**A crystal with a chosen minimum direct gap among crystals that contain lead**

I looked for a crystal with a minimum direct gap of 4.601 eV, within 0.200 eV, among 12 crystals that contain lead, working through them one at a time with G0W0@PBEsol in VASP 6.6.1. Before these calculations, the structures were relaxed with PBEsol.

The table below lists the mean atomic mass of each candidate, which was already known.

| candidate | mean atomic mass (u) |
|---|---|
| PbSe (zinc blende) | 143.1 |
| MgPbSe2 (R-3m) | 97.4 |
| Pb2ClF3 (R3m) | 84.5 |
| BaZr2PbO6 (Pmm2) | 62.3 |
| CsPbBr3 (cubic perovskite) | 116.0 |
| BaHf2PbO6 (Pmm2) | 79.8 |
| Pb2SeS (R-3m) | 131.4 |
| PbCl2 (fluorite) | 92.7 |
| PbSe (rock salt) | 143.1 |
| ZnPbS2 (P-4m2) | 84.2 |
| PbBr2 (fluorite) | 122.3 |
| HfTiPb2O6 (P4/mmm) | 73.7 |

The choice was guided by earlier results for crystals that contain lead, where those with a higher mean atomic mass mostly have a smaller minimum direct gap.

For HfTiPb2O6, the first one I calculated, the result was 2.798 eV.

This was too low, which called for a lower mean atomic mass. I chose BaZr2PbO6 at 62.3 u, and the result was 4.693 eV.

That matches 4.601 eV, so this crystal is the one the search was after.